Maximum zone-centre phonon frequency without LO shift as a selection criterion for crystals that contain barium

The aim is to identify which of 10 crystals that contain barium has a maximum zone-centre phonon frequency without LO shift of 493.7 cm⁻¹ within 20.0 cm⁻¹. Candidates are calculated one after another with PBE in the unnamed code.

The following table lists the mean nearest-neighbour distance of every candidate, as known from earlier calculations.

```
candidate	mean nearest-neighbour distance (Å)
BaCaGa4 (Pmmm)	2.82
BaSrIn2O5 (Cc)	2.21
Ba2ScTaO6 (P4/mmm)	2.18
BaSrHf2O6 (Cmmm)	2.23
BaRu2As2 (I4/mmm)	2.65
BaSrZr2O6 (Pmm2)	2.23
Ba2TiSnO6 (Pmm2)	2.15
Ba2SrHf3O9 (P4/mmm)	2.26
BaLi2Si4 (Ima2)	2.62
BaSe (rock salt)	3.33
```

In earlier results for crystals that contain barium, the maximum zone-centre phonon frequency without LO shift is mostly lower when the mean nearest-neighbour distance is larger. The selection of candidates is based on this.

A first calculation is made for BaSrIn2O5, yielding 617.3 cm⁻¹.

The last result exceeds the target. A candidate with a larger mean nearest-neighbour distance is therefore calculated: Ba2SrHf3O9 (2.26 Å), which yields 751.9 cm⁻¹.

The calculation of Ba2SrHf3O9 does not follow the rule of thumb, as the result moved away from the target. Other factors besides the mean nearest-neighbour distance are thus involved, and the search continues. A larger mean nearest-neighbour distance is sought in the next candidate because the last result lies above the target. This leads to BaRu2As2, with 2.65 Å, which gives 267.3 cm⁻¹.

This result is below the target, so a crystal with a smaller mean nearest-neighbour distance is taken next: BaLi2Si4, whose mean nearest-neighbour distance is 2.62 Å. It gives 486.0 cm⁻¹.

This crystal is therefore accepted as the one looked for, and the search is concluded.